Selecting from crystals of space group R-3m by maximum zone-centre phonon frequency without LO shift

This entry identifies which of 12 crystals of space group R-3m has a maximum zone-centre phonon frequency without LO shift of 203.22 cm⁻¹, within 30.00 cm⁻¹. It calculates the maximum zone-centre phonon frequency without LO shift for one candidate at a time with PBEsol in VASP 6.6.1.

Earlier calculations provide the volume per atom of every candidate. The table shows these values.

```
candidate  volume per atom (Å³)
Al2PN                     11.81
B6Sb                      10.24
Sc2GeS                    18.68
Al3Rh                     15.09
Ca3Ta2O8                  14.37
Hf2AlN                    15.44
Cs2BrCl                   43.76
CaGa2                     23.78
Mg3ZnSe4                  19.76
SnBi3                     31.86
ScVN2                      9.59
B6O                        7.29
```

Among crystals of space group R-3m, a larger volume per atom mostly goes with a lower maximum zone-centre phonon frequency without LO shift, according to earlier results. The search uses this to choose candidates.

The search starts with B6Sb, whose maximum zone-centre phonon frequency without LO shift comes out at 980.82 cm⁻¹. That is too high, so the next candidate has a larger volume per atom: SnBi3, with a volume per atom of 31.86 Å³. It gives 85.39 cm⁻¹. The result falls short of the target. The search moves to a smaller volume per atom and takes CaGa2 (23.78 Å³), which gives 193.99 cm⁻¹. This crystal meets the target of 203.22 cm⁻¹, so no further candidate follows.